### Finding a crystal with a chosen band gap among crystals of four elements

Out of 13 crystals of four elements, I looked for one with a band gap of 3.0 eV, within 0.2 eV. Each candidate was calculated in turn using HSEsol in VASP. The crystal structures had already been relaxed with r2SCAN before these calculations were done.

The table below gives the mean atomic mass of every candidate, which was known beforehand.

| candidate | mean atomic mass (u) |
|---|---|
| LaZnAuBi2 (P3m1) | 163.84 |
| Zn3AlInO6 (R3m) | 39.45 |
| Cs2PtClF5 (I4mm) | 65.70 |
| Sc2HfGeO7 (Cm) | 41.18 |
| TiPt2SnS8 (C2/m) | 67.77 |
| Cs3SnPb2I9 (P-3m1) | 138.26 |
| Ba2ScBiO6 (Fm-3m) | 62.46 |
| Sc2AlInN4 (P-4m2) | 35.97 |
| AlIn5As5P (Pm) | 83.89 |
| In5SbAs2P2 (R3m) | 90.77 |
| YSc2Ga2N5 (R3m) | 38.83 |
| MgCdSnS3 (P3m1) | 58.60 |
| La2Lu2N3F3 (Pm) | 72.68 |

Among crystals of four elements, previous results show that the band gap is mostly smaller where the mean atomic mass is higher, so the choice was guided by the mean atomic mass.

The first candidate is YSc2Ga2N5, and its band gap comes out as 1.8 eV.

As this is too low, a crystal with a lower mean atomic mass was needed, and Sc2AlInN4, at 35.97 u, gives 2.8 eV.

As this falls within the tolerance, this crystal is the one sought, and no further crystals were examined.